**Finding the pressure that gives Ir (fcc) a chosen lattice parameter a**

What pressure brings the lattice parameter a of Ir (fcc) to 3.8721 Å? We accept anything within 0.0020 Å and find it with PBE calculations in Quantum ESPRESSO 7.5. Keep in mind that runs are possible only at 0, 4, 8 and 12 GPa, and at no other setting.

A first run at 8 GPa gives 3.8440 Å.

The value so far is too low. We know that pressure usually shortens the lattice parameters, so the next setting should be on the side this points to. That is 0 GPa, and it gives 3.8722 Å.

That is within the tolerance, and the search stops after two runs.

If we interpolate between the runs, we would hit exactly 3.8721 Å at about 0.03 GPa.